**Search of crystals of space group Pmn2_1 for a specified value of minimum optical phonon frequency**

The aim is to identify which of 8 crystals of space group Pmn2_1 has a minimum optical phonon frequency of 37.3 cm⁻¹, within 4.0 cm⁻¹. The minimum optical phonon frequency is calculated for one candidate at a time, using PET-OMAD-S in UPET.

Earlier calculations provide the volume per atom for every candidate, as summarised in the following table.

```
candidate  volume per atom (Å³)
TiNbN                     12.57
InHO2                      9.94
InPt2Sb                   19.17
InPt2As                   17.74
TiMoN                     11.73
In2PBr                    26.40
HfNbB2                    11.90
InPt2P                    16.80
```

Previous calculations on crystals of space group Pmn2_1 show a tendency for the minimum optical phonon frequency to be lower when the volume per atom is larger. This tendency informs the choice of the next candidate.

The first candidate is InPt2As, whose minimum optical phonon frequency comes out as 51.3 cm⁻¹.

This is too high, so a crystal with a larger volume per atom is chosen next: InPt2Sb, with a volume per atom of 19.17 Å³. It gives 63.4 cm⁻¹.

The calculation for InPt2Sb moves the result away from the target. Since this contradicts the rule of thumb, the volume per atom cannot be the only relevant factor. The search proceeds with the remaining candidates. Being above the target, this result points to a crystal with a larger volume per atom. In2PBr, whose volume per atom is 26.40 Å³, gives 34.5 cm⁻¹.

This crystal is therefore the one sought, and the search ends after three runs.